This exercise looks for a maximum zone-centre phonon frequency without LO shift of 625.0 cm⁻¹, within 20.0 cm⁻¹, among 14 crystals that contain bismuth. Candidates are run one after the other with SevenNet-0+D3(BJ) in SevenNet 0.13.0. For each candidate the volume per atom is already known from previous calculations, as shown below.

<table>
<tr><th>candidate</th><th>volume per atom (Å³)</th></tr>
<tr><td>BiSb3Te3Se3 (R3m)</td><td>29.332</td></tr>
<tr><td>ScBi2SbTe4Se2 (Pm)</td><td>30.001</td></tr>
<tr><td>LiTi2BiO6 (P4/mmm)</td><td>11.542</td></tr>
<tr><td>Sc3BiO6 (R3)</td><td>12.626</td></tr>
<tr><td>In3BiO6 (R3)</td><td>13.811</td></tr>
<tr><td>GaBi5Te5Se4 (P3m1)</td><td>30.088</td></tr>
<tr><td>ScPb2BiO6 (Amm2)</td><td>14.927</td></tr>
<tr><td>Ba2NbBiO6 (Amm2)</td><td>16.890</td></tr>
<tr><td>AuBiAsBr (R3m)</td><td>31.013</td></tr>
<tr><td>Ga2BiSbTe6 (Pm)</td><td>31.202</td></tr>
<tr><td>LaAl2BiO6 (R32)</td><td>10.831</td></tr>
<tr><td>NbPb2BiO6 (Amm2)</td><td>17.087</td></tr>
<tr><td>BiSbTe2S (R3m)</td><td>29.769</td></tr>
<tr><td>LiZr2BiO6 (P4/mmm)</td><td>14.028</td></tr>
</table>

Earlier results for crystals that contain bismuth suggest a rule. Those with a larger volume per atom mostly show a lower maximum zone-centre phonon frequency without LO shift, and this steers the choice.

We start with In3BiO6 and obtain a maximum zone-centre phonon frequency without LO shift of 557.4 cm⁻¹. This is too low, so the next candidate has a smaller volume per atom: LaAl2BiO6, with 10.831 Å³. It gives 737.5 cm⁻¹. Drawing a straight line through the last two results gives a volume per atom of about 12.692 Å³ for the target. Next, then, is Sc3BiO6 (12.626 Å³), with 627.2 cm⁻¹. With this result the target of 625.0 cm⁻¹ is met, and the search among the crystals is complete.